For HfSeS (P3m1), we need the biaxial strain in the (0001) plane at which its mean nearest-neighbour distance comes to 2.555 Å within 0.001 Å. We find it with MACE-MPA-0+D3(BJ) runs in MACE 0.3.16. Runs can only be done at -3.6, -2.4, -1.2 and 0 %.

The first run, at 0 %, gives 2.574 Å. Next comes -2.4 %, chosen because stretching a crystal usually moves its atoms apart and the value so far is too high. This run gives 2.556 Å. That is close enough to the target of 2.555 Å, and the search stops here.